Crystals of three elements: screening by formation energy

Search among 10 crystals of three elements for a formation energy of -0.6602 eV/atom, tolerance 0.0200 eV/atom. Each candidate run separately with PBE in Quantum ESPRESSO. Each candidate already has a calculated mean nearest-neighbour distance. The values are below.

| candidate | structure | mean nearest-neighbour distance (Å) |
|---|---|---|
| HgPbS2 | R-3m | 2.858 |
| Cd3SbP | Cmme | 2.740 |
| MgZnTe2 | P3m1 | 2.715 |
| MnFePt6 | P4/mmm | 2.757 |
| TiNiGe | Pnma | 2.455 |
| NbReSi4 | C2/m | 2.633 |
| Mg2CdAg3 | P-3m1 | 2.862 |
| LiAuSe2 | C2/c | 2.541 |
| Mg4HfN4 | P-43m | 2.120 |
| YGaN2 | Pmc2_1 | 2.043 |

We pick using a trend seen before in crystals of three elements. Those with a larger mean nearest-neighbour distance mostly have a higher formation energy. The trend is not assumed beyond crystals of three elements. First candidate: HgPbS2. Formation energy: -0.2416 eV/atom. Too high. Next comes TiNiGe, whose mean nearest-neighbour distance is smaller at 2.455 Å. Its result is -0.6739 eV/atom. This crystal is the one we wanted. Search done after two runs.